The task is to find, among 13 crystals of space group Imm2, the one with a maximum zone-centre phonon frequency without LO shift of 723.3 cm⁻¹ within 20.0 cm⁻¹. Calculations with MACE-MPA-0 in MACE treat the candidates one by one. Each candidate already has a calculated mean nearest-neighbour distance from earlier work, listed here:

```
candidate	mean nearest-neighbour distance (Å)
ZrSi2SnC2	2.083
Sr2PtS2O2	2.285
Ba3In2Te3O3	2.565
Zn2CdTe3	2.716
Si5Ge4C	2.219
SrSn6N8	2.077
In5As4P	2.640
LuGaO3	2.014
GaIn2AsN2	2.128
ZrSi4Ge4C	2.277
Si3Sn2O10	1.696
NiIrRuSi6	2.396
Si4Ge3Sn3	2.492
```

Among crystals of space group Imm2, a larger mean nearest-neighbour distance mostly goes with a lower maximum zone-centre phonon frequency without LO shift, according to earlier results. The search uses this to choose candidates.

The first result, for ZrSi4Ge4C, is 479.1 cm⁻¹.

Too low. A candidate with a smaller mean nearest-neighbour distance follows, namely SrSn6N8 at 2.077 Å, and yields 729.2 cm⁻¹.

This crystal meets the target of 723.3 cm⁻¹, so no further candidate follows.